Matching a set density for MnWF6 (R-3) by varying the biaxial strain in the (0001) plane

The aim is to find the biaxial strain in the (0001) plane at which the density of MnWF6 (R-3) reaches 4.531 g/cm³, to within 0.010 g/cm³. This is determined from calculations with PBE in VASP. The settings open to calculation are limited to -1.6, -0.8, 0, +0.8 and +1.6 %.

Starting at -0.8 %, the result is 4.500 g/cm³. At this stage the result is too low. It is known that stretching a crystal usually lowers its density, so the search moved to -1.6 %, which gave 4.550 g/cm³. No setting meets the tolerance. The target of 4.531 g/cm³ lies between the results for the neighbouring settings -1.6 % and -0.8 %, but neither is close enough. The nearer is -1.6 %, with 4.550 g/cm³, and a straight line between the two results reaches the target at about -1.30 %.